Calculations with PBEsol in VASP are used to find the biaxial strain in the (0001) plane at which Al2O3 (R-3c) has a density of 4.14 g/cm³, to within 0.01 g/cm³. At settings other than -3, -2, -1 and 0 %, no runs could be done.

Starting at -2 % gives a value of 4.07 g/cm³. Up to this point the value was too low. It is known that stretching a crystal usually lowers its density, so the search moved to -3 % and obtained 4.14 g/cm³. This is within the tolerance, so the search ended after two runs.